Goal: among 12 films that contain copper, find one with an ionisation energy of 5.34 eV (tolerance 0.08 eV). Each candidate is calculated separately in GPAW 26.7.0 at the r2SCAN level. Structures used here were first relaxed at the PBEsol level.

Earlier calculations give the band gap of each candidate:

| candidate | crystal structure | film | band gap (eV) |
|---|---|---|---|
| Cu2BrCl(010) | Pmc2_1 | 19.9 Å | 1.174 |
| Cu2GeS3(010) | Cc | 16.7 Å | 0.608 |
| AlGaCu2O4(10-10) | P-3m1 | 7.6 Å | 1.157 |
| Cu2SnS3(010) | Cc | 11.4 Å | 0.266 |
| CuAsS(010) | Pnma | 5.6 Å | 1.066 |
| Cu4Au2S3(001) | – | 8 Å, Au at the surface | 1.143 |
| Cu2S(001) | – | 8 Å, Cu at the surface | 1.146 |
| Li2Cu4S3(001) | – | 8 Å, Li at the surface | 0.724 |
| KCu3S2(100) | C2/m | 13.2 Å | 0.427 |
| GaCuSe2(110) | I-42d | 9.9 Å | 1.333 |
| InCuSe2(110) | I-42d | 4.1 Å | 1.524 |
| Cu4Ag2S3(001) | – | 8 Å, Ag at the surface | 0.850 |

Earlier results for films that contain copper show that those with a larger band gap mostly have a higher ionisation energy. This guides the choice.

Run 1 is KCu3S2(100). Result: 3.39 eV.

The result lies below the target. The next candidate therefore has a larger band gap: GaCuSe2(110), at 1.333 eV, which gives 5.33 eV.

Close enough to 5.34 eV, so this crystal is the answer. Stopped after two runs.